Which of these 10 crystals that contain aluminium has a band gap of 2.441 eV, within 0.100 eV? The band gap is calculated with PBEsol in VASP, one candidate at a time. From earlier calculations, the candidates have the following values of formation energy.

| candidate | structure | formation energy (eV/atom) |
|---|---|---|
| Al2GaIn2N5 | Cm | -0.6923 |
| AlGa4BN6 | P3m1 | -0.7072 |
| Al8Ga2SbAs5P4 | C2 | -0.4056 |
| ScAl3C3 | P6_3/mmc | -0.3852 |
| Al2Si | P6_222 | 0.1074 |
| KTi2AlO6 | Pmm2 | -2.7712 |
| AlB2AsN2 | Cm | -0.6578 |
| Al3Ga2Sb4As | R3m | -0.1476 |
| Al2Co3Cu3 | R-3m | -0.1250 |
| Cr4AlN3 | P6_3/mmc | -0.4701 |

Among crystals that contain aluminium, a higher formation energy has mostly gone with a smaller band gap in earlier results. That is a useful guide for picking the next candidate.

The first candidate is Al3Ga2Sb4As, and its band gap comes out as 0.244 eV.

That is below the target. Next comes AlGa4BN6, with a lower formation energy of -0.7072 eV/atom, and it gives 2.430 eV.

That matches 2.441 eV within the tolerance, so this crystal is the one sought, found after two runs.